Which of 13 films that contain palladium had a density of states near the Fermi level of 0.763 states/eV per atom, to within 0.020 states/eV per atom, was determined by calculating one candidate at a time with r2SCAN in the unnamed code.

The following table gives the mean nearest-neighbour distance of the candidates, as found in earlier calculations.

```json
[
  {"candidate": "Ti2Pd(101)", "crystal structure": "I4/mmm", "film": "11.8 Å", "mean nearest-neighbour distance (Å)": 2.68},
  {"candidate": "LaPd3(111)", "crystal structure": "Cu3Au type", "film": "4.9 Å", "mean nearest-neighbour distance (Å)": 2.83},
  {"candidate": "CuAuPdSn2(11-20)", "crystal structure": "P3m1", "film": "8.9 Å", "mean nearest-neighbour distance (Å)": 2.65},
  {"candidate": "Pd2Te3(11-20)", "crystal structure": "R-3", "film": "10.6 Å", "mean nearest-neighbour distance (Å)": 2.67},
  {"candidate": "AuPdSnPb(11-20)", "crystal structure": "–", "film": "8 Å, Pb at the surface", "mean nearest-neighbour distance (Å)": 2.73},
  {"candidate": "MgZnPd2(101)", "crystal structure": "–", "film": "9 Å, Mg at the surface", "mean nearest-neighbour distance (Å)": 2.60},
  {"candidate": "Ta8Pd(100)", "crystal structure": "I4/mmm", "film": "14.4 Å", "mean nearest-neighbour distance (Å)": 2.79},
  {"candidate": "Hf3CoPd2Ge3(010)", "crystal structure": "Amm2", "film": "5.9 Å", "mean nearest-neighbour distance (Å)": 2.59},
  {"candidate": "PdSi(100)", "crystal structure": "Pnma", "film": "11.1 Å", "mean nearest-neighbour distance (Å)": 2.41},
  {"candidate": "Pd3P(010)", "crystal structure": "Pnma", "film": "11.1 Å", "mean nearest-neighbour distance (Å)": 2.31},
  {"candidate": "Ba6Ca4Pd5O15(100)", "crystal structure": "–", "film": "10 Å, Ca at the surface", "mean nearest-neighbour distance (Å)": 2.19},
  {"candidate": "Zn2AuPd(110)", "crystal structure": "Heusler", "film": "6.6 Å", "mean nearest-neighbour distance (Å)": 2.63},
  {"candidate": "SrPdP(11-20)", "crystal structure": "P6_3/mmc", "film": "10.2 Å", "mean nearest-neighbour distance (Å)": 2.61}
]
```

The choice of candidates followed earlier results for films that contain palladium, in which a larger mean nearest-neighbour distance mostly came with a higher density of states near the Fermi level. The search started with Ta8Pd(100), for which the result was 0.927 states/eV per atom. A result that high called for a smaller mean nearest-neighbour distance. The next candidate, Pd2Te3(11-20), with a mean nearest-neighbour distance of 2.67 Å, gave 0.464 states/eV per atom. A straight line through the last two results put the target at a mean nearest-neighbour distance of about 2.75 Å. Of the remaining candidates, AuPdSnPb(11-20) (2.73 Å) came nearest and gave 0.571 states/eV per atom. The search was stopped at this point. Judged by the results and by the rule behind the search, the crystal sought should have had a mean nearest-neighbour distance from 2.73 Å to 2.79 Å. None of the untried candidates lay within these bounds. The closest value recorded, 0.927 states/eV per atom, belonged to Ta8Pd(100).